# Tuning the mean nearest-neighbour distance of ZrHfTi2O8 (Pm) by strain along [010] under uniaxial stress

At which strain along [010] under uniaxial stress does the mean nearest-neighbour distance of ZrHfTi2O8 (Pm) reach 1.8945 Å, within 0.0005 Å? PBEsol calculations in the unnamed code answer this. You can run the calculation at -0.75, 0, +0.75 and +1.5 %, but at no other setting.

We start at -0.75 % and obtain 1.8889 Å.

So far the result is too low, and stretching a crystal usually moves its atoms apart. The search therefore moves to +0.75 % and obtains 1.8945 Å.

The result is close enough to 1.8945 Å, and the search ends here.